## Which biaxial strain in the (001) plane gives C (diamond) the wanted in-plane stress?

For C (diamond), the task is to find the biaxial strain in the (001) plane at which the in-plane stress comes to 19.6 GPa, give or take 2.0 GPa. The runs were done with PET-MAD-S 1.6 in UPET. Keep in mind that we can only run the calculations at -2, -1, +1 and +2 %, so the answer has to be one of those settings.

A first run at +1 % gives 10.3 GPa. The current result is too low, and more stretching needs more tensile stress. Putting those two together, the next setting to try was +2 %. It gave 20.2 GPa. Since this is within the tolerance, the search is finished, with two runs in total. An interpolation between the runs puts exactly 19.6 GPa at about +1.94 %.